### Mean nearest-neighbour distance of Ca2Ni6P5 (I4/mmm) as a function of strain along [001] under uniaxial stress

The question is this. At what strain along [001] under uniaxial stress does the mean nearest-neighbour distance of Ca2Ni6P5 (I4/mmm) reach 2.3556 Å, within 0.0006 Å? We answer it with PBEsol calculations in VASP 6.6.1. We can only run the calculations at -3, -1.5, 0, +1.5 and +3 %.

The first run is at 0 %. It gives 2.3523 Å. The current value is too low. It is known that stretching a crystal usually moves its atoms apart. This points towards +1.5 %, which gives 2.3555 Å. That is close enough to 2.3556 Å. The search stops after two runs.